Among 16 crystals with the zinc-blende structure, one with a longitudinal speed of sound of 7.9 km/s is sought, within 0.3 km/s. The longitudinal speed of sound comes from optB86b-vdW runs in VASP, one candidate after the other.

The table lists the known mean atomic mass for each candidate.

```
candidate  mean atomic mass (u)
GaSb                      95.74
SiC                       20.05
AlN                       20.49
InN                       64.41
SiGe                      50.36
ScN                       29.48
GaN                       41.87
GaAs                      72.32
CdTe                     120.00
AlAs                      50.95
AlP                       28.98
InSb                     118.29
TaC                       96.48
CdSe                      95.69
AlSb                      74.37
InAs                      94.87
```

For crystals with the zinc-blende structure, earlier results link a higher mean atomic mass to a lower longitudinal speed of sound in most cases, which helps pick the next candidate.

For SiC, the first candidate, the longitudinal speed of sound comes out as 12.0 km/s.

Above the target. AlSb has a higher mean atomic mass, 74.37 u, and gives 4.7 km/s.

The last two results, joined by a straight line, reach the target at a mean atomic mass of about 50.56 u. Of those left, SiGe (50.36 u) is closest. It gives 6.2 km/s.

By a straight line through the two latest results, the target lies near a mean atomic mass of 23.15 u. AlN, at 20.49 u, is nearest and gives 10.6 km/s.

Linear estimate: a mean atomic mass of about 38.82 u. Nearest remaining candidate: GaN, at 41.87 u. Result: 7.3 km/s.

A straight line through the last two results puts the target at a mean atomic mass of about 37.98 u. ScN comes nearest among those left, at 29.48 u, and gives 7.8 km/s.

This is the crystal that was looked for, so the search ends.